The task in this entry is to find, among 11 crystals of space group Pm-3n, one whose density is 7.16 g/cm³ within 0.20 g/cm³. Each candidate is calculated separately with r2SCAN in the unnamed code. The table below gives the known mean atomic mass of all candidates.

```
candidate	mean atomic mass (u)
Nb3Al	76.4
Nb3In	98.4
Hf3Ge	152.0
NiMo3	86.6
Re3Si	146.7
V3As	56.9
Nb3As	88.4
OsMo3	119.5
V	50.9
Nb3Ga	87.1
V3Au	87.4
```

In earlier results for crystals of space group Pm-3n, crystals with a higher mean atomic mass mostly had a higher density. I rely on this when picking the next candidate.

Beginning with Nb3In, I get 8.73 g/cm³. Too high. I therefore pick Nb3Ga, whose mean atomic mass is lower at 87.1 u, and obtain 8.41 g/cm³. The value exceeds the target. Next comes Nb3Al, with a lower mean atomic mass of 76.4 u, and it gives 7.29 g/cm³. This is the crystal I was looking for.